Finding the biaxial strain in the (001) plane that gives Si (Ia-3) the wanted density

The question addressed here is at which biaxial strain in the (001) plane the density of Si (Ia-3) reaches 2.609 g/cm³, within 0.007 g/cm³, and calculations with UPET at the PET-OMAD-S level are used to answer it. Because runs can be performed only at -2, -1, 0, +1 and +2 %, the discussion that follows is confined to these settings.

Starting at +2 %, one obtains 2.528 g/cm³. The result so far was too low, and since stretching a crystal usually lowers its density, the next run used +1 %, which gave 2.562 g/cm³.

A straight line through the last two runs reaches the target at about -0.4 %, and the nearest available setting, 0 %, gives 2.596 g/cm³. The last step went in the right direction but not far enough, so the next run is made further on, at -1 %, giving 2.629 g/cm³. No available setting satisfies the target of 2.609 g/cm³. The results for the adjacent settings -1 % and 0 % lie on either side of it without coming within the tolerance, and the nearer of them, 0 %, gives 2.596 g/cm³. Interpolating linearly between the two suggests that the target would be reached at about -0.4 %.

Each of the calculations discussed above is listed in the table that follows, in the order in which it was run.

| strain (%) | density (g/cm³) |
|---|---|
| 2 | 2.528 |
| 1 | 2.562 |
| 0 | 2.596 |
| -1 | 2.629 |